To find the pressure at which CsGaSeO (Pmm2) has a lattice parameter a of 3.405 Å (within 0.001 Å), I did a series of PBEsol runs with VASP 6.6.1. I should mention that I'm limited to 0, 0.5, 1 and 1.5 GPa, and runs at any other setting aren't possible.

To begin with I did a run at 1 GPa and got 3.386 Å. Because pressure usually shortens the lattice parameters, a value that is too low tells you which side of the range to search. I therefore went to 0.5 GPa and got 3.396 Å. Going by a straight line through the two most recent runs, the target should lie near 0.05 GPa. I used the nearest available setting, 0 GPa, which gave 3.405 Å. That falls within the tolerance, so no further runs were needed.